### Finding the pressure that gives Nb3Ru4Mo (Pmmm) the wanted lattice parameter b

Let's find which pressure brings the lattice parameter b of Nb3Ru4Mo (Pmmm) to 5.9395 Å, within 0.0090 Å. The calculations use PBEsol in VASP. Runs exist for 0, 5, 10 and 20 GPa. Those are the only settings we can pick from.

So first we try 10 GPa. That gives 5.8316 Å. The value so far is too low. We know that pressure usually shortens the lattice parameters, so the next setting should lie on the side that corrects this. That points to 0 GPa, which gives 5.9332 Å. That is within the tolerance, so the search ends here, after two runs.